We ask which of 12 crystals of space group P-3m1 has a density of 5.41 g/cm³, within 0.20 g/cm³. We compute the density for one candidate at a time with PBE in the unnamed code.

Each candidate is listed with its known mean atomic mass.

| candidate | mean atomic mass (u) |
|---|---|
| Mg2ZnS3 | 35.03 |
| NbPdSe4 | 85.87 |
| CaLi2O2 | 17.19 |
| Nb3MoTe8 | 116.29 |
| AlO6 | 17.57 |
| GaIn2P3 | 65.38 |
| Mg2Zn3O | 43.46 |
| Ge5SnSe6 | 79.64 |
| Al3BSb2 | 55.88 |
| Hf2SiO4 | 64.15 |
| Co3N2 | 40.96 |
| Be3CCl2 | 18.32 |

The choice of candidates follows a trend in earlier results for crystals of space group P-3m1. There, a higher mean atomic mass mostly comes with a higher density. The first candidate is Ge5SnSe6. Its density comes out as 5.64 g/cm³. This exceeds the target. The next candidate has a lower mean atomic mass. We choose GaIn2P3, with 65.38 u, which yields 5.47 g/cm³. This crystal is therefore the one sought, and the search ends.